**Adjustment of share of Ge replaced by Si toward a set mean nearest-neighbour distance for TiCo6Ge6 (P6/mmm)**

The target was a mean nearest-neighbour distance of 2.3560 Å for TiCo6Ge6 (P6/mmm), within 0.0030 Å, reached by varying the share of Ge replaced by Si. The calculations used PET-OMat-S in UPET 0.3.1. Runs were possible only at 0, 33.3, 50, 83.3 and 100 %.

At 33.3 %, the first run gave 2.4112 Å. Too high, but one point did not fix the direction. A second run at 0 % gave 2.4483 Å.

A straight line through the two latest runs gave about 83 % for the target, so the next run was at 83.3 %, the closest available. It gave 2.3635 Å. The result moved toward the target but fell short. A run further on, at 100 %, gave 2.3571 Å. The tolerance was met at this point, and the search for 2.3560 Å was complete.